# Search among crystals that contain aluminium for a set minimum direct gap

Search among 8 crystals that contain aluminium for a minimum direct gap of 3.70 eV, tolerance 0.09 eV. Method: PBEsol+U in VASP, one candidate per run. From earlier calculations, the volume per atom of every candidate is known. It is listed below.

| candidate | volume per atom (Å³) |
|---|---|
| ScZnAlO4 (R3m) | 10.61 |
| AlGaCu2Te4 (I-4) | 26.90 |
| BaTiAl2O6 (R32) | 10.66 |
| ZnAlPSe (R3m) | 21.12 |
| BaZrAl2O6 (R32) | 10.74 |
| BaHfAl2O6 (R32) | 10.69 |
| AlGaCu2O4 (C2/m) | 10.37 |
| AlGaCu2Se4 (I-4) | 21.45 |

The choice follows a trend seen in earlier results. For crystals that contain aluminium, those with a larger volume per atom mostly have a smaller minimum direct gap. We start with AlGaCu2Se4. Result: 0.88 eV. The value falls short. A crystal with a smaller volume per atom should help. ScZnAlO4, at 10.61 Å³, gives 3.71 eV. This is the crystal that was looked for. The search ends after two runs.